The task is to find which of 11 crystals of space group R3m has an effective electron mass of 0.302 mₑ, within 0.010 mₑ. The effective electron mass is calculated for one candidate at a time with PBE in SIESTA. Earlier calculations have already provided the band gap of these candidates. They are listed here.

```json
[
  {"candidate": "Sc3AlInN5", "band gap (eV)": 0.886},
  {"candidate": "HfSi4GeN8", "band gap (eV)": 1.342},
  {"candidate": "Hg2Pb2SeS3", "band gap (eV)": 0.738},
  {"candidate": "KNaTaNbO6", "band gap (eV)": 2.063},
  {"candidate": "ZrSi4GeN8", "band gap (eV)": 1.238},
  {"candidate": "ZnAlInO4", "band gap (eV)": 1.835},
  {"candidate": "Al4SbAs3", "band gap (eV)": 0.715},
  {"candidate": "Al8AsP7", "band gap (eV)": 1.250},
  {"candidate": "CaMg2P2O8", "band gap (eV)": 4.112},
  {"candidate": "Si4GeC5", "band gap (eV)": 1.996},
  {"candidate": "Cd7Se2S5", "band gap (eV)": 0.666}
]
```

Among crystals of space group R3m, a larger band gap has mostly gone with a larger effective electron mass in earlier results, and the search uses this to choose the next candidate. For the first candidate, KNaTaNbO6, the calculation gives 0.544 mₑ. That is too high, so the next candidate has a smaller band gap: Cd7Se2S5, with 0.666 eV. It gives 0.099 mₑ. Fitting a straight line to the last two results places the target at a band gap of about 1.303 eV. HfSi4GeN8, at 1.342 eV, is the closest of those left, and its result is 0.308 mₑ. Its result is within the tolerance, so the search stops here with this crystal as the answer.